**Strain along [0001] under uniaxial stress and the transverse strain of AlN (wurtzite): locating a target value**

The task is to find the strain along [0001] under uniaxial stress at which AlN (wurtzite) has a transverse strain of 0.34 %. A deviation of 0.04 % is allowed. Each run is a calculation with r2SCAN, done in VASP 6.6.1. The allowed settings are -2, -1, +1 and +2 %. We cannot run a calculation at any other setting.

We start at -2 %. The result is 0.42 %. The value so far is too high. We know that a crystal that is stretched in one direction usually shrinks across it. So the next setting is -1 %, on the side this points to. It gives 0.20 %. The settings -2 % and -1 % are neighbours. The target 0.34 % lies between their results, but neither result is within the tolerance. The closest is -2 %, with 0.42 %. A straight line between the two results reaches the target at about -1.6 %.